Share of Te replaced by Se required for a given mean nearest-neighbour distance of MoTe2 (single layer)

For MoTe2 (single layer), the share of Te replaced by Se is varied until the calculated mean nearest-neighbour distance equals 2.559 Å within 0.009 Å. All runs use PBEsol in VASP. Calculations are available only at the following settings: 0, 16.7, 66.7, 83.3 and 100 %.

The search begins at 100 %, which gives 2.517 Å. With the first run at the limit of the range giving too low a value, the remaining settings all lie on one side of it. Of these, 83.3 % is taken next. The result is 2.538 Å. Drawing a straight line through the two most recent results gives an estimate of about 67 %. At 66.7 %, the nearest setting available, the value is 2.560 Å. This meets the target: at 66.7 %, the value is 2.560 Å. In total, three runs were required.

The following table records all runs described above, in chronological order.

```
share replaced (%)  mean nearest-neighbour distance (Å)
100                                               2.517
83.3                                              2.538
66.7                                              2.560
```